Among 12 crystals that contain barium, we look for a band gap of 2.711 eV, within 0.200 eV. One candidate at a time, PW91 calculations in GPAW give the band gap. We relax the crystal structures with PBE before these calculations. We start from the mean atomic mass, already known for all candidates:

| candidate | mean atomic mass (u) |
|---|---|
| BaCu2PCl (I4mm) | 66.2 |
| BaCaZr2O6 (Imm2) | 45.6 |
| BaWO4 (I4_1/a) | 64.2 |
| BaSnAsI (Pmm2) | 114.5 |
| KBa6Sc (P-6m2) | 113.5 |
| BaCaTi2O6 (Pmm2) | 36.9 |
| Ba2HfTaO6 (P4/mmm) | 73.0 |
| Ba2MgBr6 (P-3m1) | 86.5 |
| BaSr2MgGe2O8 (P-3m1) | 43.6 |
| BaSr2MgSi2O8 (P-3m1) | 37.2 |
| Ba2ZrPbO6 (P4/mmm) | 66.9 |
| BaSr2MgSn2O8 (P-3m1) | 50.2 |

We choose candidates using a trend from earlier results for crystals that contain barium: where the mean atomic mass is higher, the band gap is mostly smaller. The first candidate is BaCaZr2O6, and its band gap comes out as 3.680 eV. This is too high, so we move to a crystal with a higher mean atomic mass: BaWO4, with 64.2 u. It gives 4.622 eV. Contrary to the rule of thumb, the value for BaWO4 lies further off, so the mean atomic mass is not the whole story. We need a lower result, so we take Ba2MgBr6, with a higher mean atomic mass of 86.5 u. The calculation gives 2.688 eV. The search therefore ends with this crystal as the one we are looking for.